Calculations with LDA in SIESTA were run to find the biaxial strain in its plane that brings the band gap of WMoO6 (single layer) to 1.039 eV, within 0.020 eV. Calculations can only be run at -1.5, -0.75, 0, +0.75 and +1.5 %.

With the first setting, 0 %, the value is 0.781 eV. Since the value is too low and the direction is not yet known, a second run follows at -1.5 %, giving 0.552 eV. A straight line through the last two runs reaches the target at about +1.69 %. The nearest available setting is +1.5 %, which gives 1.048 eV. Since the result falls within the tolerance of the target, the search ends.